Using MACE with MACE-MPA-0, we calculate the bulk modulus of 11 crystals with the fluorite structure one at a time until one comes within 6 GPa of 91 GPa.

Each candidate's formation energy has been calculated before, and the values are gathered here.

\begin{tabular}{lr}
\hline
candidate & formation energy (eV/atom) \\
\hline
NiSi2 & -0.352 \\
TiO2 & -2.933 \\
CoCu2 & 0.677 \\
CoSi2 & -0.488 \\
HfO2 & -3.661 \\
CrH2 & -0.018 \\
AuO2 & 0.242 \\
NiCu2 & 0.460 \\
PtSn2 & -0.466 \\
ZrO2 & -3.454 \\
ZrS2 & -1.283 \\
\hline
\end{tabular}

The choice is guided by earlier results for crystals with the fluorite structure: those whose formation energy is higher mostly have a bulk modulus that is lower. Starting with TiO2, the calculation gives 234 GPa. Since the result is above the target, the next candidate should have a higher formation energy. We pick NiCu2 (0.460 eV/atom), which gives 98 GPa. A linear estimate through the two most recent results gives a formation energy of about 0.635 eV/atom. Of the candidates still available, CoCu2 lies nearest at 0.677 eV/atom, and its result is 88 GPa. So this crystal is the one sought, found in three runs.